Finding a crystal with a chosen minimum direct gap among films that contain phosphorus

The task is to find, among 10 films that contain phosphorus, one with a minimum direct gap of 1.8 eV (within 0.1 eV). Candidates are calculated one by one using HSE06 in VASP 6.6.1.

From earlier calculations, we already know the mean nearest-neighbour distance of every candidate. The table lists them.

```
candidate           crystal structure    film  mean nearest-neighbour distance (Å)
AlInP2(110)                     I-42d   8.0 Å                                 2.38
Al4GaAsP4(010)                     Cm   3.9 Å                                 2.30
Al3Ga3Sb2As3P(010)                 Cm  12.3 Å                                 2.45
Al4Sb2AsP(010)                     Cm  10.4 Å                                 2.45
KZnP(11-20)                  P6_3/mmc   6.1 Å                                 2.57
SrZn2P2(11-20)                  P-3m1   4.0 Å                                 2.48
Al2AsP(100)                    Pmn2_1   3.9 Å                                 2.32
AlGa2As2P(010)                   Imm2  11.9 Å                                 2.39
Ga2In3P5(100)                   I-4m2   4.0 Å                                 2.39
AlBPN(11-20)                     P3m1   7.9 Å                                 1.70
```

For films that contain phosphorus, the mean nearest-neighbour distance and the minimum direct gap have mostly moved in opposite directions in earlier results. So we pick candidates with that in mind. Candidate one is AlInP2(110), which gives 2.5 eV. Since the result is too high, we turn to KZnP(11-20), which has a larger mean nearest-neighbour distance (2.57 Å). It gives 1.8 eV. This crystal meets the target, and we stop.